A target c-axis Drude plasma energy among crystals of two elements

We have 12 crystals of two elements. We want one with a c-axis Drude plasma energy of 5.7 eV, give or take 0.3 eV. Each candidate is calculated in turn with r2SCAN in VASP.

For each candidate, earlier calculations provide the Fermi velocity. These values are collected below.

| candidate | structure | mean Fermi velocity (×10⁵ m/s) |
|---|---|---|
| LaPd2 | P6/mmm | 4.6 |
| Ca2N | R-3m | 5.2 |
| CsN2 | I4/mmm | 3.7 |
| Y2B | R-3m | 1.8 |
| TiGa2 | I4/mmm | 4.8 |
| LaO2 | I4/mmm | 5.4 |
| NbPt | NiAs type | 3.8 |
| In2Rh | P4/mmm | 7.4 |
| TaPd2 | I4/mmm | 4.7 |
| Pd2W | I4/mmm | 2.0 |
| TaP2 | P6/mmm | 7.5 |
| YSi2 | I4/mmm | 8.4 |

Earlier results for crystals of two elements show a trend. Those with a higher Fermi velocity mostly have a higher c-axis Drude plasma energy. We use this to guide the choice.

First candidate: Ca2N, with a c-axis Drude plasma energy of 0.9 eV. We are below the target. We pick a crystal with a higher Fermi velocity. That is YSi2, with 8.4 ×10⁵ m/s, and it gives 5.7 eV. This is the crystal we were looking for. Its result matches the target, 5.7 eV.